At what biaxial strain in the (010) plane does the volume per atom of PbZrO3 (Amm2) come to 15.3 Å³, within 0.1 Å³? To find out, calculations were run with PET-OMat-S in UPET 0.3.1. Calculations are available only at the settings -1.6, -0.8, 0, +0.8 and +1.6 %.

Starting at 0 %, the calculation produces 15.0 Å³. It is established that stretching a crystal usually gives it more volume. Since the value so far is too low, the search moved to +0.8 %, where the calculation gave 15.1 Å³. A straight line fitted to the previous two runs crosses the target at about +2.40 %. The next calculation uses the closest available setting, +1.6 %, and yields 15.3 Å³. This is close enough to the target of 15.3 Å³, and the search stops.